### Searching palladium-doped crystals that contain nickel for a target change in volume per atom

The question here is which of 13 palladium-doped crystals that contain nickel has a change in volume per atom of 1.53 %, within 0.08 %. We calculate the change in volume per atom for one candidate at a time, using PBEsol in the unnamed plane-wave code.

The table below gives the distance to the site's neighbours for each candidate, taken from earlier calculations.

```
candidate    crystal structure                      defect  mean distance to neighbours (Å)
MnNi                 CsCl type  Pd-doped, cell of 32 atoms                            2.555
Al2Ni3Cu3                P-4m2  Pd-doped, cell of 32 atoms                            2.568
SrNi2Ge               P6_3/mmc  Pd-doped, cell of 32 atoms                            2.526
Al2Ni3                  P4/mmm  Pd-doped, cell of 40 atoms                            2.651
CoNiCu4                   R-3m  Pd-doped, cell of 24 atoms                            2.467
FeCo4Ni4                I4/mmm  Pd-doped, cell of 27 atoms                            2.509
FeNi                    P4/mmm  Pd-doped, cell of 32 atoms                            2.539
Al2NiPt                 I4/mmm  Pd-doped, cell of 32 atoms                            2.755
MnFe3Ni2Pt2               Pmmm  Pd-doped, cell of 32 atoms                            2.596
Ti2NiPtSi2              Pmn2_1  Pd-doped, cell of 24 atoms                            2.690
SrNi4O8                   R-3m  Pd-doped, cell of 26 atoms                            1.973
Fe3Ni13                  P-6m2  Pd-doped, cell of 48 atoms                            2.520
Ni3Pt               Cu3Au type  Pd-doped, cell of 32 atoms                            2.597
```

In palladium-doped crystals that contain nickel, as earlier results show, the change in volume per atom mostly decreases as the distance to the site's neighbours becomes larger. This served as our guide in the search.

First we calculate Pd-doped Al2NiPt and obtain -0.16 %. The result is below the target. We therefore pick Pd-doped CoNiCu4, whose distance to the site's neighbours is smaller at 2.467 Å, and obtain 2.12 %. The next candidate is chosen with a straight line through the last two results, which meets the target at a distance to the site's neighbours of about 2.542 Å. This is closest to Pd-doped FeNi (2.539 Å), which gives 1.48 %. This is within the tolerance of the target value, so this crystal is the one we wanted and no further candidates need to be checked.